The aim is to locate the number of layers for which GaInSeS (R3m) has a minimum direct gap of 2.0 eV, accurate to 0.1 eV, and GPAW calculations at the PBE+D3(BJ) level serve this purpose. It should be kept in mind that the available settings are limited to 1, 2, 3 and 4 layers.

Starting at 2 layers, one obtains 1.3 eV. The first value undershoots, and to learn which way to proceed a run at 4 layers is added, which gives 0.5 eV. The last step went the wrong way, so the next run is made on the other side, at 1 layer, giving 2.0 eV. As this result falls within the tolerance around the target of 2.0 eV, the search stopped at this point.